**Selecting a crystal with a set density from crystals of space group R-3m**

Which of 10 crystals of space group R-3m has a density of 3.0 g/cm³, within 0.2 g/cm³? Candidates are calculated one at a time with LDA in CP2K. Each candidate is listed with its known mean atomic mass:

| candidate | mean atomic mass (u) |
|---|---|
| Sn2TeS3 | 76.9 |
| Cd5TeS4 | 81.8 |
| AlNi | 42.8 |
| SnC | 65.4 |
| RbScS2 | 48.6 |
| Al4C3 | 20.6 |
| Ti2CN | 30.4 |
| PbSb2Te4 | 137.3 |
| Ca4GaSb | 58.6 |
| NaTlS2 | 72.9 |

Earlier results for crystals of space group R-3m indicate that those with a higher mean atomic mass mostly have a higher density, and the search uses this.

1. Sn2TeS3 comes first and gives 5.2 g/cm³.
2. Since the value is too high, the next candidate is Ti2CN, whose mean atomic mass is lower (30.4 u). Result: 5.4 g/cm³.
3. For Ti2CN, the result moved the wrong way despite its mean atomic mass, so the rule of thumb is not exact. The search goes on. Next, with a lower mean atomic mass: Al4C3 (20.6 u), giving 3.1 g/cm³.

This crystal is the one sought, and the search ends.